In this example we search 10 crystals that contain germanium for one with an effective electron mass of 0.575 mₑ, within 0.060 mₑ. Each candidate's effective electron mass is calculated in turn with PBE in GPAW 26.7.0. The crystal structures used here had already been relaxed with PBEsol, which is a different method. From earlier calculations we already know the band gap of each candidate:

```
candidate     structure  band gap (eV)
Ge2SnN4             R3m            1.0
GeSnO4           I4_1/a            1.3
ZnGeN2           Pna2_1            1.9
CdGeP2            I-42d            0.9
Si2GeO6            C222            4.7
Ge2CO6             C222            3.4
SiGeC2O8             P1            4.9
ZrHfTiGeO8          I-4            3.2
SiGe2SnO8          Cmm2            1.8
Cs2Ge2Br3Cl3       P4mm            0.5
```

We can use earlier results for crystals that contain germanium here: those with a larger band gap mostly have a larger effective electron mass, so this guides the choice.

We start with Ge2SnN4, whose effective electron mass comes out as 0.146 mₑ.

Since the value is too low, we look for a larger band gap. ZnGeN2 has 1.9 eV, and its result is 0.187 mₑ.

Too low. Following the rule of thumb, we move to a larger band gap and try Ge2CO6 (3.4 eV), which gives 0.543 mₑ.

This lies within the tolerance, so we have found our crystal after three runs.